Using PET-OMat-S in UPET 0.3.1, we searched for the biaxial strain in the (0001) plane at which the mean nearest-neighbour distance of Mn2NiAuSb2 (R3m) came to 2.5880 Å, within 0.0006 Å. We were able to run the calculations at -1, -0.5, 0, +0.5 and +1 % and at no other settings.

The search began at +1 %, with a result of 2.5977 Å. At this point the value was too high. From physics, stretching a crystal usually moves its atoms apart. Following this, 0 % was run next and gave 2.5915 Å.

A straight line through the last two runs reached the target at about -0.56 %. The nearest available setting was -0.5 %, which gave 2.5882 Å. This result was close enough to the target of 2.5880 Å, and the search was stopped after three runs.